Which of 10 crystals that contain oxygen has a minimum direct gap of 1.406 eV, within 0.200 eV? We calculate the minimum direct gap for one candidate at a time, with rSCAN in GPAW. For each candidate, earlier calculations provide the formation energy. The following table collects them.

```
candidate                  formation energy (eV/atom)
SrTiAl2O6 (R32)                                -3.063
LaGaO3 (cubic perovskite)                      -2.920
MgO (rock salt)                                -2.984
SrZrAl2O6 (I-42m)                              -3.300
SrAl2B2O7 (R32)                                -3.065
MgZn2O3 (P3m1)                                 -2.039
ZrAl2PbO6 (I-42m)                              -2.807
YGaO3 (cubic perovskite)                       -2.724
HfSeO (half-Heusler)                           -1.635
TiSeO (half-Heusler)                           -1.224
```

Among crystals that contain oxygen, a higher formation energy mostly goes with a smaller minimum direct gap. Earlier results show this. It guides our choice.

We begin with ZrAl2PbO6 and obtain 3.051 eV. This is too high. So we pick a crystal with a higher formation energy: MgZn2O3, with -2.039 eV/atom. It gives 1.785 eV. A linear estimate through the two most recent results gives a formation energy of about -1.809 eV/atom. Of the candidates still available, HfSeO lies nearest at -1.635 eV/atom, and its result is 1.356 eV. With this crystal the search is complete.